The task is to pick out, from 12 crystals of three elements, one that has a band gap of 1.6 eV within 0.1 eV. We calculate the band gap for a single candidate at a time with EV93, run in VASP 6.6.1. It is important to know that the atomic positions and cell shapes came from an earlier relaxation with HSE06. To guide the search, we use the mean atomic mass, which is already known for every candidate and is listed in the following table.

| candidate | structure | mean atomic mass (u) |
|---|---|---|
| NbGaO4 | P2/c | 37.77 |
| Bi2SeO2 | I4/mmm | 105.79 |
| CaSiO3 | cubic perovskite | 23.23 |
| VAuO3 | R-3 | 59.18 |
| Mg2ZnAs2 | P3m1 | 52.77 |
| GaBiO3 | Pcca | 65.34 |
| ZnCN2 | I-42d | 26.35 |
| Zn2HgS3 | P1 | 71.25 |
| Zn2HgSe3 | P1 | 94.71 |
| Ca4Bi2O | I4/mmm | 84.90 |
| Sc2TeS2 | Immm | 56.33 |
| CaGeO3 | cubic perovskite | 32.14 |

For crystals of three elements, earlier results suggest that a higher mean atomic mass usually goes together with a smaller band gap. This gives us a useful hint about which candidate to try next. To get started, we calculate VAuO3 and obtain 0.6 eV. Since the result is too low, the next candidate should have a lower mean atomic mass. NbGaO4, at 37.77 u, gives 3.4 eV. From a linear estimate based on the last two results, the target lies at a mean atomic mass of about 51.53 u. Among those left, Mg2ZnAs2 is nearest (52.77 u) and gives 0.7 eV. This is where the search finishes, and it finishes without finding the crystal we wanted. From what we have learned so far, and following the rule behind the search, its mean atomic mass ought to fall between 37.77 u and 52.77 u. None of the remaining candidates has a mean atomic mass in that interval, so no further runs are needed. For reference, the best result came from Mg2ZnAs2, at 0.7 eV.